The question is simple: for which pressure does the lattice parameter c of Zr2I3Br3 (Pm) come to 6.8740 Å, within a margin of 0.0100 Å? Calculations with LDA in CP2K supply the answer. Any answer has to come from a short list, since runs are available at 0, 0.5, 1 and 1.5 GPa and nowhere in between.

The first run, at 0 GPa, gives 6.9668 Å. So far the value is too high. Since pressure usually shortens the lattice parameters, the next setting to try is 1 GPa, which gives 6.8114 Å.

A straight line through the last two runs reaches the target at about 0.60 GPa. The nearest available setting is 0.5 GPa, which gives 6.8785 Å. The result is within the tolerance, so the search finishes after three runs.

The table that follows brings together every run mentioned so far, in the order in which it was made.

| pressure (GPa) | c (Å) |
|---|---|
| 0 | 6.9668 |
| 1 | 6.8114 |
| 0.5 | 6.8785 |